**Exercise: the pressure that gives TaWSe2S2 (P3m1) a chosen lattice parameter c**

The lattice parameter c of TaWSe2S2 (P3m1) is to reach 11.7192 Å, within 0.0300 Å, by a suitable choice of pressure. Calculations with LDA in GPAW find it. The available settings are limited to 0, 2, 4 and 6 GPa.

We begin at 0 GPa and obtain 12.2919 Å. The value is too high. We know that pressure usually shortens the lattice parameters, so 4 GPa is the setting to try, and it yields 11.8377 Å.

The last step pointed the right way but stopped short. At 6 GPa, further on, the result is 11.7051 Å. This matches 11.7192 Å within the tolerance, which ends the search.